# The thickness of a film with (001) faces at which ZrGeO4 (I4_1/a) reaches a set minimum direct gap

The task is to find the thickness of a film with (001) faces at which the minimum direct gap of ZrGeO4 (I4_1/a) reaches 5.946 eV, within 0.004 eV. Calculations with HSE06@PBE in GPAW 26.7.0 answer this. Before these calculations, all structures were relaxed with PBEsol. Calculations are available only at 5.3, 7.9, 10.5 and 13.2 Å.

The starting point is 7.9 Å. There the value is 5.936 eV. The target is higher than this. To learn which way to go, a second run is made at 10.5 Å. It yields 5.945 eV. At 10.5 Å the value of 5.945 eV lies close enough to 5.946 eV. The search stops after two runs.